We search 14 crystals that contain niobium for one with an effective electron mass of 1.436 mₑ to within 0.030 mₑ. Candidates are calculated one after another using PBEsol in the unnamed plane-wave code. As a starting point, the table below gives the minimum direct gap of each candidate, taken from earlier calculations.

```
candidate  structure  minimum direct gap (eV)
NbAlO4          Pbcn                    2.850
NbBiO4        I4_1/a                    3.036
NbIn2SbO8         Cm                    2.080
Hf2NbAlO8        I-4                    3.276
Nb2O5           C2/c                    2.741
TaNbO5          I4mm                    1.290
Cs2TaNbO6     P4/mmm                    1.342
NbInS4           I-4                    1.218
Ta3NbO10        Amm2                    2.773
NbAsS4           I-4                    0.498
KNbWO6          Imma                    3.042
NbSbS4           I-4                    0.642
K2TaNbO6       Fm-3m                    1.797
Nb2S5           Pbam                    0.402
```

For crystals that contain niobium, earlier results indicate that the effective electron mass is mostly larger when the minimum direct gap is larger. The search makes use of this.

The first candidate is TaNbO5, with an effective electron mass of 0.386 mₑ.

Since the result is too low, the next candidate should have a larger minimum direct gap. We choose KNbWO6, with 3.042 eV, and obtain 0.766 mₑ.

The result lies below the target. Moving to a larger minimum direct gap, we calculate Hf2NbAlO8 (minimum direct gap 3.276 eV) and find 1.440 mₑ.

With 1.440 mₑ, Hf2NbAlO8 meets the target, so three runs were needed in total.